Using Quantum ESPRESSO 7.5 and PBEsol, a series of runs was performed on TiO2 (P4_2/mnm) to locate the share of Ti replaced by Si at which its lattice parameter c equals 2.8144 Å within 0.0200 Å. The available settings are limited to 0, 25, 50, 75 and 100 %.

The value obtained at 75 %, the starting point, is 2.7581 Å.
This is below the target. Since a single run does not show which direction to take, a second run is made at 50 %, giving 2.8552 Å.
The results for 50 % and 75 %, which are neighbours among the available settings, lie on opposite sides of 2.8144 Å, and neither is within the tolerance. The closest result is that of 50 %, namely 2.8552 Å. Drawing a straight line between the two results, the target is met at about 61 %.